# Determination of the isotropic strain at which GaN (zinc blende) attains a given band gap

Calculations with PBE in the unnamed code are used to determine the isotropic strain at which the band gap of GaN (zinc blende) equals 1.07 eV, within 0.04 eV. The settings at which a calculation may be performed are restricted to -3, -2.5, -2, -1.5, -1, -0.5, 0, +0.5, +1, +2, +2.5 and +3 %.

A starting value of 1.54 eV is obtained at 0 %. As the result lies too high and one run gives no direction, a second calculation is carried out at -1 %. It yields 1.73 eV. From a linear estimate based on the last two results, the target should be reached near +2.47 %. The run is therefore made at +2.5 %, the closest setting available, and 1.07 eV is obtained. The required value, 1.07 eV, is reproduced within the tolerance, and the search is concluded.